### Search among crystals with the cubic perovskite structure for a given maximum zone-centre phonon frequency without LO shift

This experiment searches 11 crystals with the cubic perovskite structure for a maximum zone-centre phonon frequency without LO shift of 156 cm⁻¹, with a tolerance of 20 cm⁻¹. The maximum zone-centre phonon frequency without LO shift of each candidate is obtained separately with PBEsol in VASP. Values of volume per atom from earlier calculations are given for all candidates in the table below.

| candidate | volume per atom (Å³) |
|---|---|
| MgTaO3 | 12.5 |
| LaAlSe3 | 23.2 |
| RbHgBr3 | 33.7 |
| KMgH3 | 12.6 |
| CaHfO3 | 13.4 |
| CsCaBr3 | 36.0 |
| RuPbO3 | 12.1 |
| AlAgO3 | 12.1 |
| LaNbO3 | 13.0 |
| ZnTlF3 | 14.0 |
| SrZrO3 | 14.1 |

The choice is guided by earlier results for crystals with the cubic perovskite structure: in most of them, a larger volume per atom is accompanied by a lower maximum zone-centre phonon frequency without LO shift.

Candidate 1: SrZrO3. Result: 570 cm⁻¹. Too high. Moving to a larger volume per atom, the search takes LaAlSe3, whose volume per atom is 23.2 Å³, and obtains 321 cm⁻¹. The result exceeds the target. The next candidate therefore has a larger volume per atom: RbHgBr3 (33.7 Å³), which gives 156 cm⁻¹. This is the crystal that was sought, and the search ends.